Locating a desired energy above the bulk among sheets that contain selenium

To find a crystal among 10 sheets that contain selenium with an energy above the bulk of 0.843 J/m² to within 0.010 J/m², sequential PBEsol+D3(BJ) calculations were carried out in SIESTA 5.4.2.

For each candidate, the layer spacing had been obtained in earlier calculations. These values are shown below.

\begin{tabular}{lrr}
\hline
candidate & form & layer spacing (Å) \\
\hline
SnSeS & 2 layers & 5.63 \\
BiSbTe2Se & 3 layers & 9.63 \\
SnSe2 & 4 layers & 5.75 \\
GaSe & 2 layers & 7.84 \\
Sb2As2Te5Se & 2 layers & 9.57 \\
In4TeSe2S & 2 layers & 8.29 \\
BiSbSe3 & 3 layers & 9.28 \\
Bi2Se3 & 2 layers & 9.30 \\
HgPbTeSe & 2 layers & 8.13 \\
Ga2In2TeSe3 & 2 layers & 8.15 \\
\hline
\end{tabular}

Earlier results for sheets that contain selenium showed that those with a larger layer spacing mostly had a higher energy above the bulk. This trend guided the choice of candidates.

The search started with SnSe2 and obtained 0.676 J/m². Since the value fell short of the target, the next candidate was chosen with a larger layer spacing. The calculation for GaSe (7.84 Å) yielded 0.485 J/m². Contrary to the guiding tendency, the result for GaSe moved away from the target. Factors other than the layer spacing evidently played a role, and the search continued. As the result was too low, BiSbTe2Se followed, with a larger layer spacing of 9.63 Å. It gave 0.908 J/m². Drawing a straight line through the last two results gave an estimated layer spacing of about 9.35 Å. The closest remaining candidate was Bi2Se3, with 9.30 Å, which gave 0.765 J/m². The last two results, joined by a straight line, pointed to a layer spacing of about 9.48 Å. Among those left, Sb2As2Te5Se was closest at 9.57 Å, and it gave 0.840 J/m². The search among crystals ended here, as this candidate matched the target within the tolerance.